## Searching films that contain silver for a target density of states near the Fermi level

I looked for a crystal among 13 films that contain silver with a density of states near the Fermi level of 0.484 states/eV per atom, give or take 0.040 states/eV per atom. Each candidate was calculated in turn with r2SCAN in the unnamed plane-wave code. I collected the mean nearest-neighbour distance of the candidates from earlier calculations in this table:

| candidate | crystal structure | film | mean nearest-neighbour distance (Å) |
|---|---|---|---|
| Al5Ag(001) | P2/m | 6.9 Å | 2.833 |
| Ag3Au2(10-11) | R-3m | 9.9 Å | 2.831 |
| NaCr2Ag3O4(10-10) | – | 10 Å, Na at the surface | 2.035 |
| Th4CuAg(101) | – | 9 Å, Ag at the surface | 2.959 |
| Sc2Nb2AgAu(010) | Cm | 7.6 Å | 2.735 |
| Th4AgHg(101) | – | 9 Å, Hg at the surface | 3.096 |
| SrZn2Ag(110) | P4/mmm | 4.9 Å | 2.814 |
| Ag2Pt(001) | – | 12 Å, Pt at the surface | 2.829 |
| Ag3Pd(100) | I4/mmm | 10.3 Å | 2.813 |
| Sc5NiAg4(110) | P4/mmm | 6.9 Å | 2.789 |
| AgPtBi2(10-10) | P-3m1 | 11.5 Å | 2.801 |
| CuAg2Sn(100) | Pmn2_1 | 9.2 Å | 2.764 |
| Zr2Ag(001) | I4/mmm | 17.9 Å | 3.004 |

For films that contain silver, earlier results point to a pattern: a larger mean nearest-neighbour distance usually comes with a higher density of states near the Fermi level. That is what I went by here.

For AgPtBi2(10-10), the first one I calculated, the density of states near the Fermi level is 0.406 states/eV per atom.

To bring the value up I chose Al5Ag(001), with a larger mean nearest-neighbour distance (2.833 Å). It gives 0.489 states/eV per atom.

This crystal fits the target within the tolerance, and I stopped the search after two runs.